Screening crystals of three elements for a target minimum optical phonon frequency

I was looking for one among 13 crystals of three elements with a minimum optical phonon frequency of 39 cm⁻¹, to within 6 cm⁻¹. Each candidate was calculated in turn in UPET 0.3.1 using PET-MAD-S 1.6.

For each candidate, the bulk modulus from earlier calculations is shown in the table.

```
candidate  structure  bulk modulus (GPa)
Cr2CO          P-6m2               289.2
Al3PN2          P3m1               145.4
NbAlRu2      Heusler               211.1
HfSiGe          Fdd2               117.4
In5As4P        I-4m2                57.1
WSiGe           Cmmm               190.6
TiIr2W        P4/mmm               234.4
TaNbN2         P-3m1               261.2
GeSn3Pb2        Imm2                40.1
TaAl6Cu       P4/mmm               115.6
Cu2AgAu       I4/mmm               123.8
Zr2HfN3       I4/mmm               213.7
ScInN2      I4_1/amd               194.2
```

For crystals of three elements, a higher bulk modulus had mostly gone with a higher minimum optical phonon frequency in earlier results. I chose candidates with that in mind.

The first candidate was TaAl6Cu, and its minimum optical phonon frequency came out as 58 cm⁻¹.

Since the value was too high, I went for In5As4P, with a lower bulk modulus of 57.1 GPa. It came out at 43 cm⁻¹.

That was within the tolerance of the target, so this crystal was the one I was looking for.